Fe (bcc): the pressure required for a given shortest interatomic distance

The pressure at which the shortest interatomic distance of Fe (bcc) reaches 2.361 Å, within 0.005 Å, was determined by calculations with PBE in the unnamed plane-wave code. Calculations are restricted to the settings -2, 0, 0.9, 2.1, 4.5, 9, 15 and 30 GPa, and no others can be run.

The search was started at 0 GPa, where 2.452 Å was obtained. So far the value is too high. The next setting, 9 GPa, was picked on the side indicated by the fact that pressure usually brings the atoms closer together, and it gave 2.418 Å.

A straight line through the last two runs reaches the target at about 24.09 GPa. The nearest available setting, 30 GPa, was run next and gave 2.359 Å. The tolerance is met by this value, so the search was concluded.